**Which of the crystals that contain gallium meets a target band gap**

The aim is to find, among 12 crystals that contain gallium, one with a band gap of 1.7 eV, within 0.1 eV. Candidates are calculated one by one with MS2 in GPAW. Structures come from a prior relaxation with PBE.

Known mean atomic masses of the candidates:

```
candidate,mean atomic mass (u)
LiGaO2 (Pna2_1),27.17
AlGaBiP (Pm),84.16
GaInO3 (P6_3/mmc),46.51
Ga4As3P (Amm2),66.83
Ga8P3N5 (P3m1),45.05
NbGaO4 (Cmmm),37.77
GaFe3 (Fm-3m),59.31
NaGaSe2 (I4/mcm),62.66
GaB2Sb2As (P3m1),68.30
Ga2SbP (P3m1),73.05
GaIn2BN4 (Pm),45.78
GaN (zinc blende),41.87
```

Among crystals that contain gallium, earlier results link a higher mean atomic mass to a smaller band gap in most cases. The search uses this.

The search starts with Ga8P3N5, which gives 0.0 eV.

Below the target. Next is LiGaO2, whose mean atomic mass is lower at 27.17 u, giving 3.5 eV.

The last two results, joined by a straight line, place the target at a mean atomic mass of about 36.37 u. NbGaO4, at 37.77 u, is nearest and gives 1.9 eV.

A linear estimate gives a mean atomic mass of about 39.10 u for the target. Among those left, GaN with 41.87 u is closest, and its value is 1.6 eV.

The search ends here. This crystal meets the target of 1.7 eV.